**A search over biaxial strain in the (001) plane for a target volume per atom of Fe (bcc)**

At which biaxial strain in the (001) plane does Fe (bcc) have a volume per atom of 11.278 Å³, within 0.020 Å³? We answer this question with revTPSS calculations in VASP. We can only run the calculations at 0, +1, +2 and +3 %.

The first run, at +1 %, gives 11.048 Å³.
The current value is too low, and stretching a crystal usually gives it more volume. The next setting is therefore +2 %. It returns 11.161 Å³.
From a linear estimate based on the last two runs, we expect the target near +3.0 %. We run at +3 %, the closest available setting, and obtain 11.283 Å³.
The search stops here, with three runs in total, because this value matches 11.278 Å³ closely enough.

The following table summarises each run of this search in the order it takes place.

| strain (%) | volume per atom (Å³) |
|---|---|
| 1 | 11.048 |
| 2 | 11.161 |
| 3 | 11.283 |